Take Ti2NbVO8 (Cmm2). We change its pressure until the mean nearest-neighbour distance is 1.945 Å, within 0.001 Å. The calculations are PBEsol, done in VASP 6.6.1. Nothing between the listed points is computed. The available settings are 0, 3, 6 and 12 GPa.

At 0 GPa, the first run gives 1.950 Å. The value came out too high. What we know is that pressure usually brings the atoms closer together. So 3 GPa is the sensible next step. It gives 1.945 Å. This meets the target 1.945 Å within the tolerance. No more runs are needed.